# Search across crystals of space group P3m1 that contain carbon for a given density

This workflow searches 10 crystals of space group P3m1 that contain carbon for a density of 4.66 g/cm³, accepting results within 0.30 g/cm³. Each candidate is calculated in turn with r2SCAN in VASP 6.6.1.

For all candidates, the mean atomic mass is available in advance:

<table>
<tr><th>candidate</th><th>mean atomic mass (u)</th></tr>
<tr><td>Si5C3</td><td>22.06</td></tr>
<tr><td>SiC5</td><td>14.69</td></tr>
<tr><td>HfNbWC3</td><td>81.88</td></tr>
<tr><td>TaCr2CN2</td><td>54.16</td></tr>
<tr><td>HfV2SiC4</td><td>44.56</td></tr>
<tr><td>Ta5Ge3PbC3</td><td>113.82</td></tr>
<tr><td>ZrHf2CN2</td><td>81.37</td></tr>
<tr><td>Mo3Si5C8</td><td>32.77</td></tr>
<tr><td>WMoSiC</td><td>79.97</td></tr>
<tr><td>Ti2Si3C5</td><td>24.00</td></tr>
</table>

The choice of candidate is guided by earlier results for crystals of space group P3m1 that contain carbon: in these, the mean atomic mass and density mostly rise together, so a higher mean atomic mass points to a higher density. For the first candidate, SiC5, the result is 3.37 g/cm³. The last result is short of the target, so the search moves to Ti2Si3C5, which has a higher mean atomic mass (24.00 u). It returns 3.49 g/cm³. The result lies below the target. We therefore move to a higher mean atomic mass and try Mo3Si5C8 (32.77 u), which gives 4.81 g/cm³. With this result inside the tolerance, the crystal sought has been found.